**Search for a specified volume per atom in crystals of space group P-4m2 that contain carbon**

Using PET-OMAD-S in UPET, we calculate the volume per atom of 11 crystals of space group P-4m2 that contain carbon one by one until a value of 21.05 Å³, within 0.30 Å³, is found. The candidates and their known mean atomic mass are as follows.

| candidate | mean atomic mass (u) |
|---|---|
| GeSn4C3 | 72.94 |
| GeSiC2 | 31.18 |
| LuAlSnC2 | 68.94 |
| PbC3 | 60.81 |
| LuAlCdC2 | 67.68 |
| ScInSnC2 | 60.50 |
| TaSiC2 | 58.26 |
| TaNbC2 | 74.47 |
| GePb4C3 | 117.18 |
| SiSnC2 | 42.70 |
| ZrSnC2 | 58.49 |

Among crystals of space group P-4m2 that contain carbon, a higher mean atomic mass mostly goes with a larger volume per atom, according to earlier results. The search uses this trend. We start with ScInSnC2, which gives 20.19 Å³. The value is too low. We therefore turn to LuAlCdC2, whose mean atomic mass is higher at 67.68 u, and obtain 15.71 Å³. Contrary to the rule of thumb, LuAlCdC2 moved the result away from the target. The mean atomic mass thus does not determine the outcome alone, and the search goes on. To raise the result, we select GePb4C3, with a higher mean atomic mass of 117.18 u. Its value is 21.19 Å³. This matches the target of 21.05 Å³, so the search ends with this crystal.